This part of the work searches over pressure for NaZnHCl2 (Pmmm) until its minimum direct gap matches 4.80 eV to within 0.01 eV, using HSE06@PBE calculations in GPAW 26.7.0. Before these calculations, we relaxed all structures with PBE. Runs are only possible at 0, 5, 10, 15 and 20 GPa.

First up is the run at 0 GPa, which gives 4.65 eV.

A value that is too low from the very end of the range narrows things down to one side. Our next run therefore used 5 GPa, and it returned 4.80 eV. This is close enough to the target of 4.80 eV, and we stop after two runs.